**A search among crystals of four elements for a given elastic constant C12**

We searched among 11 crystals of four elements for one with an elastic constant C12 of 55 GPa, within 5 GPa, calculating the elastic constant C12 with PBE in the unnamed plane-wave code for one candidate at a time. Values of the mean nearest-neighbour distance for all candidates are available from earlier calculations and are listed below.

```
candidate    structure  mean nearest-neighbour distance (Å)
Sr2MgMoO6        Fm-3m                                2.116
Mg6TeSe4S         P3m1                                2.584
Zn2Cd4TeS5        P3m1                                2.487
AlCuSeS            R3m                                2.286
Al5NiPt2Ru2       P4mm                                2.573
YGaIn2O6         P-6m2                                2.103
Cs2NaMoF6        Fm-3m                                2.337
Al2GaSb2As        P3m1                                2.585
CaMgHf2P4       P4/mmm                                2.674
Ca2TaAlO6       P4/mmm                                2.053
AlGaIn2P4         P3m1                                2.449
```

Earlier results for crystals of four elements show that those with a larger mean nearest-neighbour distance mostly have a lower elastic constant C12, and this trend guided the choice among the candidates.

We began with Sr2MgMoO6, for which the calculation yields 79 GPa.

The value exceeds the target, and we therefore selected AlCuSeS, whose mean nearest-neighbour distance of 2.286 Å is larger. Its calculation gives 56 GPa.

This candidate is accordingly the crystal in question, which brought the search to an end.